For BaLaPbPO6 (F-43m), we search for the biaxial strain in the (001) plane that brings the minimum direct gap to 2.629 eV, accepting any result within 0.009 eV. All runs use PBEsol in GPAW 26.7.0. Runs are available at 0, +1, +2 and +3 % and at no other settings.

The search opens with a run at +2 %, which gives 2.681 eV.

Since the result is above the target and one run gives no direction, we add a run at +3 %, which yields 2.627 eV.

With this result inside the tolerance, we stop after two runs.

An interpolation between the runs suggests that the value would be exactly 2.629 eV at about +2.96 %.